Searching films that contain cadmium for a given surface energy

Which crystal, of 9 films that contain cadmium, reaches a surface energy of 0.72 J/m², within 0.01 J/m²? Candidates are calculated singly with Stillinger-Weber in LAMMPS. From earlier calculations, the mean nearest-neighbour distance is known for every candidate:

| candidate | crystal structure | film | mean nearest-neighbour distance (Å) |
|---|---|---|---|
| Cd3TeSeS(010) | Imm2 | 8.9 Å | 2.61 |
| CdHgS2(11-20) | R3m | 10.5 Å | 2.53 |
| Zn2Cd3TeSe4(010) | Cm | 8.6 Å | 2.54 |
| ZnCd2TeSe2(11-20) | P3m1 | 8.8 Å | 2.57 |
| Cd3SeS2(010) | Imm2 | 6.3 Å | 2.54 |
| CdZnS2(110) | I-42d | 7.9 Å | 2.40 |
| Zn3Cd3TeSe3S2(10-10) | P31m | 6.3 Å | 2.46 |
| Cd2SeS(010) | Pmc2_1 | 21.9 Å | 2.55 |
| ZnCdTe2(11-20) | P3m1 | 6.6 Å | 2.68 |

Earlier results for films that contain cadmium show that those with a larger mean nearest-neighbour distance mostly have a lower surface energy. This guides the choice of candidate.

The search starts with ZnCd2TeSe2(11-20), which gives 0.76 J/m². That is too high, so the next candidate has a larger mean nearest-neighbour distance: Cd3TeSeS(010), at 2.61 Å. It gives 0.72 J/m². The result lies within the tolerance, so this is the crystal being sought.